## Finding a target Young's modulus among crystals that contain scandium

We are looking among 12 crystals that contain scandium for one with a Young's modulus of 307 GPa, give or take 10 GPa. Candidates are calculated one by one with PET-OMat-S in UPET. From earlier calculations, the candidates have the following values of formation energy:

```
candidate,formation energy (eV/atom)
Sc4Te (P-42_1c),-0.3735
Sc3AlN4 (Cmmm),-1.7139
ScBiN2 (C2/m),-0.4938
ScAl3 (Cu3Au type),-0.4518
ScZr2InN4 (Cmmm),-1.2509
MgSc2V2Cd (Cmmm),0.1111
Y2ScInN4 (R3m),-1.2926
CaMgSc4Se8 (F-43m),-1.6364
ScZrMnCo (P4mm),-0.1837
Sc2TlBi3 (P-6m2),-0.2560
Sc6AlInN8 (P2/m),-1.5515
Y2ScAl2InN6 (C2/m),-1.1227
```

For crystals that contain scandium, earlier results point to a trend: as the formation energy goes up, the Young's modulus mostly goes down. So a higher formation energy suggests a lower Young's modulus, and we pick accordingly.

The first candidate is Y2ScAl2InN6, and its Young's modulus comes out at 244 GPa. Since the value is too low, we try Sc6AlInN8, which has a lower formation energy of −1.5515 eV/atom. Result: 314 GPa. This is the crystal we were looking for, so the search stops after two runs.